### Adjusting the pressure to reach a required lattice parameter a of TiV3O8 (P2/m)

The question is at which pressure the lattice parameter a of TiV3O8 (P2/m) reaches 4.5296 Å, within 0.0100 Å. This is answered by calculations with PBEsol in GPAW. Calculations can be carried out at 0, 5, 10 and 15 GPa only.

The initial run was done at 0 GPa and yields 4.5648 Å. The value so far is too high. Since pressure usually shortens the lattice parameters, the next run uses 5 GPa, which gives 4.5296 Å. That lies within the tolerance, and no further runs were needed.